I searched for the biaxial strain in the (001) plane that gives Zn2SnO4 (Pbam) a volume per atom of 11.718 Å³, accepting a deviation of 0.010 Å³. All runs used PBEsol with SIESTA 5.4.2. Runs are possible at -0.5, 0, +0.5 and +1 % and at no other settings.

At +1 %, the calculation gives 11.777 Å³. Because stretching a crystal usually gives it more volume, and the current value is too high, the appropriate next step is +0.5 %. The run there gives 11.716 Å³. The result is within the tolerance, which ends the search after two runs.